The question here is at which pressure the minimum direct gap of SiO2 (Cc) reaches 5.956 eV, within 0.020 eV. Calculations with PBE+D3(BJ) in Quantum ESPRESSO are used to answer it. The crystal structures had been relaxed beforehand with PBEsol. Calculations are available only at the following settings: 0, 2, 4 and 6 GPa.

The first run, at 0 GPa, gives 5.635 eV.

The opening run was placed at the edge of the range of settings. Its result fell short of the target, which leaves only the settings on one side to explore. Moving to 2 GPa gives 5.840 eV.

From a linear estimate based on the last two runs, the target should be reached near 3.1 GPa. The closest setting we can use is 4 GPa, and it yields 5.956 eV.

With that, the target is met within the tolerance, and the search ends.